## The pressure at which MgGeN2 (R3m) reaches a given band gap

Goal: the pressure where MgGeN2 (R3m)'s band gap comes to 0.62 eV, within 0.02 eV. Calculations are done with PBEsol in FLEUR. The available settings are 0, 5, 10 and 15 GPa, and no others.

At 0 GPa, the first run gives 0.16 eV.

Run one used an end setting and came out too low. That leaves settings on one side only. Next is 5 GPa, which gives 0.32 eV.

A linear estimate from the last two runs gives about 14.4 GPa. The closest setting we can use is 15 GPa. The result is 0.61 eV.

This meets the target 0.62 eV. No further runs are needed.